Calculations with PBE in CP2K are used to find the strain along [001] under uniaxial stress for which W7Mo (P-4m2) attains a volume per atom of 16.340 Å³, to within 0.020 Å³. The settings considered here are restricted to -1.6, -0.8, 0, +0.8 and +1.6 %.

A first calculation at 0 % gives 16.256 Å³.

It is known that stretching a crystal usually gives it more volume. With the current value too low, the calculation was therefore repeated at +1.6 %, which yielded 16.416 Å³.

A linear estimate from the last two runs places the target near +0.84 %. The closest setting available is +0.8 %, and it yields 16.335 Å³.

This lies within the tolerance, and the search was concluded after three runs.